For GeTe (R3m), the pressure that gives a minimum direct gap of 0.725 eV within 0.009 eV is determined with PBE, using CP2K. Only the settings 0, 0.5, 1 and 2 GPa are available for runs.

A value of 0.761 eV results from the initial run at 0 GPa. The first run was made at one end of the available settings, and its value was too high. Only settings on one side remain, so 0.5 GPa was run next. It gave 0.719 eV. With this, 0.725 eV is reached within the tolerance, and no further setting is tried.